This section finds the strain along [001] under uniaxial stress that gives ZnCdTe2 (P-4m2) a volume per atom of 30.97 Å³, within 0.02 Å³. All runs used Stillinger-Weber as implemented in LAMMPS. Only -1.6, -0.8, 0, +0.8 and +1.6 % are available as settings for the runs.

At +1.6 %, the result is 31.23 Å³.

It is known that stretching a crystal usually gives it more volume. The result so far was too high, so the next setting was +0.8 %. This gave 31.14 Å³.

A straight line through the last two runs reaches the target at about -0.71 %. The nearest available setting is -0.8 %, which gives 30.97 Å³.

The target was 30.97 Å³, and this result is within the tolerance. The search ended after three runs.